For Co3Ni3Sn4S4 (Cm) we search for the share of S replaced by Te that gives a mean nearest-neighbour distance of 2.328 Å within 0.006 Å. Each run is a PBEsol calculation in the unnamed code. Runs are possible only at 0, 25, 50 and 75 %.

Starting point: 50 %, which gives 2.345 Å. That is too high, and a single run does not tell us which way to go, so we make a second run at 0 %. It gives 2.289 Å. From the last two runs, a straight line predicts the target at roughly 35 %. The nearest setting on offer is 25 %. It yields 2.315 Å. The search ends without a match. The target of 2.328 Å lies between the results for 25 % and 50 %, which are neighbouring settings, but neither result is within the tolerance. The closer one is 25 %, with 2.315 Å. A straight line between the two results reaches the target at about 36 %.